# Selecting from crystals of space group P-4m2 that contain nitrogen by density

Among 9 crystals of space group P-4m2 that contain nitrogen, one with a density of 6.58 g/cm³, within 0.20 g/cm³, is sought. Candidates are calculated one at a time with PBE in VASP. For all candidates, the mean atomic mass is known in advance:

\begin{tabular}{lr}
\hline
candidate & mean atomic mass (u) \\
\hline
Al3InN4 & 31.5 \\
Si2GeN & 35.7 \\
Zn2SnN2 & 55.5 \\
TaMnN2 & 66.0 \\
Lu2SiNF2 & 71.7 \\
BSi2N & 20.2 \\
Al3BN2 & 20.0 \\
Mg3ZrN2 & 32.0 \\
Na3LaN2 & 39.3 \\
\hline
\end{tabular}

Among crystals of space group P-4m2 that contain nitrogen, a higher mean atomic mass has mostly come with a higher density in earlier results, which guides the selection.

First, Lu2SiNF2 is calculated, giving 8.71 g/cm³. Too high. Moving to a lower mean atomic mass, the next candidate is Zn2SnN2 (55.5 u), which gives 5.90 g/cm³. Since the result is too low, TaMnN2 is taken next, with its higher mean atomic mass of 66.0 u. It gives 8.57 g/cm³. After three runs, the search closes without a match. The guiding rule and the data gathered point to a mean atomic mass between 55.5 u and 66.0 u, but none of the remaining candidates lies there. The nearest value obtained was that of Zn2SnN2, at 5.90 g/cm³.